## Selecting from crystals of space group I-4 that contain phosphorus by elastic constant C12

The aim is to find, among 12 crystals of space group I-4 that contain phosphorus, a crystal whose elastic constant C12 is 60.41 GPa to within 1.00 GPa. The elastic constant C12 was computed with PET-OMAD-S in UPET 0.3.1, one candidate at a time.

Earlier calculations give the formation energy of every candidate. These values are collected in the table below.

\begin{tabular}{lr}
\hline
candidate & formation energy (eV/atom) \\
\hline
Zn2GeSnP4 & -0.192 \\
Cd2SiGeP4 & -0.152 \\
Mg2VGaP4 & -0.280 \\
Cd2SiSnP4 & -0.145 \\
Al5AsP4 & -0.540 \\
Cu2GeSnP4 & -0.029 \\
NaLiAsPN4 & -0.449 \\
Mg2GeSnP4 & -0.287 \\
CuAg2PS4 & -0.239 \\
Ca2TiGeP4 & -0.637 \\
AlPS4 & -0.577 \\
Li2CuPS4 & -0.753 \\
\hline
\end{tabular}

The choice is guided by earlier results for crystals of space group I-4 that contain phosphorus: those with a higher formation energy mostly also have a higher elastic constant C12.

We started with Cu2GeSnP4, which gives 78.28 GPa. This is above the target, so we turned to CuAg2PS4, whose formation energy of −0.239 eV/atom is lower. Its result is 69.22 GPa. A straight line through the last two results puts the target at a formation energy of about −0.443 eV/atom. Of the candidates left, NaLiAsPN4 comes nearest (−0.449 eV/atom), and it gives 35.35 GPa. Fitting a straight line to the last two results gives a formation energy of about −0.294 eV/atom for the target. The next candidate is Mg2GeSnP4 (−0.287 eV/atom), the nearest one remaining, which gives 50.42 GPa. The value lies below the target. A crystal with a higher formation energy is therefore next: Mg2VGaP4, whose formation energy is −0.280 eV/atom. It gives 60.27 GPa. This crystal is the one we were looking for, and the search ends here.